Among 12 crystals of space group I4/mmm, a crystal with a longitudinal speed of sound of 5.718 km/s within 0.060 km/s is sought. The longitudinal speed of sound is calculated for one candidate at a time, with EAM in LAMMPS.

The mean atomic mass is already known for each candidate and is listed below.

```
candidate  mean atomic mass (u)
Fe3Pd2                    76.08
Cu4Ag5                    88.17
Ti2TaW5                  149.49
Al2Cu                     39.17
Fe4Pt                     83.69
Cu5Ag3                    80.17
Fe2CoNi                   57.33
Fe2CoPd                   69.26
Fe2CoPt                   91.43
CoPd8                    101.14
Ni                        58.69
Co2Ni5Pt                  75.80
```

The choice is guided by earlier results for crystals of space group I4/mmm, in which a higher mean atomic mass mostly came with a lower longitudinal speed of sound. The first candidate is Fe4Pt, with a calculated longitudinal speed of sound of 5.228 km/s. A lower mean atomic mass is sought because the last value is too low. The candidate Fe2CoPd (69.26 u) is taken and gives 4.894 km/s. Contrary to the rule of thumb, the value for Fe2CoPd lies further from the target. The mean atomic mass is therefore not the only factor, and the search goes on. With the result too low, Al2Cu is calculated next, as its mean atomic mass of 39.17 u is lower. The value obtained is 7.523 km/s. A straight-line estimate through the last two results gives a mean atomic mass of about 59.83 u. The nearest remaining candidate, Ni at 58.69 u, yields 5.733 km/s. The crystal sought is thereby found, and no further candidates are examined.